The question here is which of 12 films that contain nitrogen has a band gap of 4.08 eV, within 0.10 eV. The band gap is calculated for one candidate at a time with r2SCAN in the unnamed code.

The table below lists the mean nearest-neighbour distance of each candidate, taken from earlier calculations.

```
candidate	crystal structure	film	mean nearest-neighbour distance (Å)
LaNiBN(001)	P4/nmm	22.1 Å	1.90
LiSiNO(100)	Pca2_1	5.2 Å	1.68
ScAlN2(110)	P4/mmm	10.7 Å	2.08
Sc5AlN6(100)	C2/m	13.2 Å	2.15
ZrHfTiN3(010)	Imm2	6.7 Å	2.16
Ge3N4(0001)	P6_3/m	6.2 Å	1.78
ZrTi4N5(001)	I4/m	4.3 Å	2.08
ScInN2(010)	C2/m	8.1 Å	2.17
Hf3TiC2N2(110)	P4mm	6.8 Å	2.17
SrCu2N2(110)	P2/m	12.5 Å	1.99
Al5GaN6(10-10)	P31m	14.1 Å	1.86
Hf2CN4(11-20)	P-3m1	7.0 Å	1.69
```

Within films that contain nitrogen, earlier results show that the band gap is mostly smaller where the mean nearest-neighbour distance is larger. This tendency guides the selection.

With SrCu2N2(110) as the first candidate, the result is 0.00 eV.

To bring the value up, the next candidate is LiSiNO(100), whose mean nearest-neighbour distance is smaller at 1.68 Å. The result is 4.03 eV.

This crystal is therefore the one that was sought.